**Controlling the minimum direct gap of Sn3PbO4 (single layer) through the strain along a shortest lattice vector under uniaxial stress**

To determine the strain along a shortest lattice vector under uniaxial stress at which Sn3PbO4 (single layer) attains a minimum direct gap of 2.763 eV, within 0.004 eV, a series of PBEsol calculations was carried out in VASP. Calculations are available only at -1.2, 0, +1.2 and +2.4 %, so the search is confined to these settings.

The first calculation, at +2.4 %, gives 2.682 eV. With the first run placed at one end of the range of settings and its result too low, the remaining candidates all lay on one side, and the following run, at +1.2 %, gave 2.703 eV. The straight line connecting the two latest results crosses the target at about -2.2 %, and the nearest available choice, -1.2 %, gives 2.764 eV. That result falls within the tolerance, which brought the search to an end.